We seek the share of Ge replaced by Zr for which the lattice parameter b of SiGe3O8 (P2/m) equals 2.86 Å within 0.02 Å. The calculations are done with rigid-ion Morse using LAMMPS. Runs were possible only at the settings 0, 33.3, 66.7 and 100 %.

The first run, at 33.3 %, gives 2.97 Å.

The value exceeds the target. A second run at 100 % is needed to find the direction. It yields 3.19 Å.

The direction of the last step was wrong. A run at 0 %, on the other side, yields 2.85 Å.

This is close enough to the target value of 2.86 Å. The search therefore ends.